**Reaching a chosen Debye temperature in C (diamond) by adjusting pressure**

Calculations with PBEsol in VASP are used to determine the pressure at which the Debye temperature of C (diamond) comes to 2240.54 K, within a tolerance of 2.00 K. In answering it, we can draw only on calculations at 0, 3, 6, 9 and 12 GPa, the settings at which runs are possible.

The first run, at 0 GPa, gives 2225.02 K. An extreme setting was used for the first run, and the value it produced is too low. This leaves settings on one side only, and the natural next step is 6 GPa. That run gives 2247.12 K.

If the last two results are joined by a straight line, the target falls at about 4.2 GPa. The closest setting on offer is 3 GPa, which gives 2236.29 K. Between the neighbouring settings 3 GPa and 6 GPa the result passes the target of 2240.54 K, but neither of them lands within the tolerance. The search therefore stops here, with 3 GPa as the closest setting at 2236.29 K. Drawing a straight line between the two results, one would expect to hit the target at about 4.2 GPa.